We searched for the share of C replaced by B that brings the lattice parameter a of Hf2Nb4C5 (C2) to 5.667 Å within 0.004 Å, calculating each setting with PBE in VASP 6.6.1. The available runs are restricted to 0, 40, 60, 80 and 100 %, and intermediate settings were not computed.

We started at 40 %, which gives 5.660 Å.

That falls short of the target. To learn which way to move, we ran a second calculation at 60 %, with a result of 5.669 Å. This meets the target: at 60 % the value is 5.669 Å, after two runs in total.